Find, with PBE in GPAW, the biaxial strain in the (001) plane that gives ZrSi2GeO8 (C2/m) a minimum direct gap of 2.98 eV within 0.01 eV. Each structure was first relaxed with r2SCAN. Runs can be made at 0, +0.8, +1.6 and +2.4 % only.

The first run, at +1.6 %, gives 2.94 eV.

The value falls short of the target. A second run at +0.8 %, to find the direction, gives 2.99 eV. The result is close enough to 2.98 eV, so the search is complete after two runs.